**Which biaxial strain in the (001) plane gives GeSnO2 (P4/nmm) the density we want?**

Here the task is to tune the biaxial strain in the (001) plane until the density of GeSnO2 (P4/nmm) is 5.40 g/cm³, within 0.01 g/cm³. The runs are done with rev-vdW-DF2 in CP2K 2026.2. You can only run the calculation at the following settings: -0.8, 0, +0.8 and +1.6 %.

Our first run is at 0 %. The result is 5.51 g/cm³. At this point the result is too high, and stretching a crystal usually lowers its density. The search therefore continues with +0.8 %, which yields 5.46 g/cm³. A linear estimate based on the last two runs points to about +1.76 %. We take the nearest available setting, +1.6 %, which gives 5.40 g/cm³. This is within the tolerance, so the search ends here.